Na3Bi (P6_3/mmc): finding the thickness of a film with (0001) faces that gives the wanted electron affinity

Question: at which thickness of a film with (0001) faces does the electron affinity of Na3Bi (P6_3/mmc) reach 2.676 eV, within 0.010 eV? Calculations with PBE in GPAW are used to find out. Structures used here were first relaxed at the PBEsol level. Runs can be done only at 4.8, 9.6, 14.4 and 19.3 Å.

At 4.8 Å the result is 2.558 eV.

With the first run at the end of the range and the result too low, the search can only go one way. 9.6 Å comes next and gives 2.679 eV.

Target reached, and the search ends after two runs.